### TaNbO5 (P2_1/m): finding the thickness of a film with (010) faces that gives a chosen band gap

This section determines the thickness of a film with (010) faces at which TaNbO5 (P2_1/m) attains a band gap of 4.35 eV, with a tolerance of 0.02 eV. All runs use HSE06@PBE in GPAW. A separate relaxation with PBEsol supplied the crystal structures. Runs are possible at 3.8, 5.7, 7.7 and 9.6 Å and at no other setting.

Starting at 5.7 Å, we obtain 4.39 eV. With the value above the target, a probe at 9.6 Å follows. It returns 4.08 eV. The target lies between the results at 5.7 Å and 9.6 Å. The next run is therefore at 7.7 Å, between the two, and gives 4.35 eV. The result falls within the tolerance around the target. The search is complete after three runs.

The table below lists all runs described above in the order in which they were made.

| thickness (Å) | band gap (eV) |
|---|---|
| 5.7 | 4.39 |
| 9.6 | 4.08 |
| 7.7 | 4.35 |